## Screening crystals that contain gallium for a given longitudinal speed of sound

This section searches 11 crystals that contain gallium for a longitudinal speed of sound of 8.31 km/s, with a tolerance of 0.20 km/s. The longitudinal speed of sound of each candidate is computed in turn with UPET at the PET-OMat-S level. The mean atomic mass of each candidate is already known and is listed below.

```
candidate           mean atomic mass (u)
Ga6Sb5P (Pmm2)                        88
ErYGaCd (F-43m)                      110
AlGaS3 (Cc)                           39
Al3Ga2InSb6 (P3m1)                    89
Ga8Sb7P (P3m1)                        90
Ti2AlGa (Cmmm)                        48
Al4GaN5 (R3m)                         25
Li2Ga2TeSe3 (Fmm2)                    65
NbGaC2 (P6_3mc)                       47
GaBPN (P3m1)                          31
AlGa2Sb2P (I-4m2)                     73
```

The choice was guided by earlier results for crystals that contain gallium, in which a higher mean atomic mass mostly comes with a lower longitudinal speed of sound. Li2Ga2TeSe3 is calculated first. Its longitudinal speed of sound is 3.69 km/s. Too low a value calls for a lower mean atomic mass. The next candidate, Al4GaN5 with 25 u, gives 9.58 km/s. A straight line through the last two results puts the target at a mean atomic mass of about 34 u. Of the candidates left, GaBPN comes nearest, with 31 u, and it gives 8.32 km/s. Since the result agrees with 8.31 km/s, this crystal is the one that was looked for.